Which of 15 crystals that contain lanthanum has a maximum zone-centre phonon frequency without LO shift of 128.2 cm⁻¹, within 20.0 cm⁻¹? The maximum zone-centre phonon frequency without LO shift is calculated for one candidate at a time with PET-OMat-S in UPET 0.3.1. For each candidate, the bulk modulus from earlier calculations is as follows.

| candidate | structure | bulk modulus (GPa) |
|---|---|---|
| La3Al | Cu3Au type | 36 |
| LaGdAu4 | F-43m | 88 |
| LaFeRu2O6 | R3 | 169 |
| LaCrFeO4 | R3m | 128 |
| LaGa5Ir | P4/mmm | 80 |
| La2O3 | P-3m1 | 113 |
| LaCeB8C4 | I4/mmm | 220 |
| La2ScTiO6 | Pm | 91 |
| NaLaPI | P4/mmm | 39 |
| LaZn | CsCl type | 44 |
| LiLaCdSb2 | Pmmm | 40 |
| Li2La2Si2Pb | Cmc2_1 | 54 |
| La2MnCoO6 | R-3 | 152 |
| LaAl2Co | Cmmm | 64 |
| Ba2LaFeO6 | Fm-3m | 100 |

Candidates are selected according to a trend among crystals that contain lanthanum: earlier results show that a higher bulk modulus mostly goes with a higher maximum zone-centre phonon frequency without LO shift.

1. LaAl2Co is taken first and gives 351.5 cm⁻¹.
2. The value is too high. La3Al is calculated next, because its bulk modulus of 36 GPa is lower. The result is 140.5 cm⁻¹.

The target is reached with La3Al, at 140.5 cm⁻¹, after two runs.